Calculations with PBE, done in GPAW 26.7.0, are used to find the biaxial strain in its plane at which the band gap of WS2 (single layer) comes to 1.380 eV, within a tolerance of 0.030 eV. For reference, the available settings are 0, +1, +2 and +3 %, and no others.

A first run is made at 0 %. The result is 1.816 eV. A value above the target at the outermost setting leaves settings on one side only. The next, +1 %, yields 1.601 eV. A straight line through the last two runs reaches the target at about +2.0 %. The nearest available setting is +2 %, which gives 1.359 eV. The value is now close enough to 1.380 eV, and the search ends after three runs.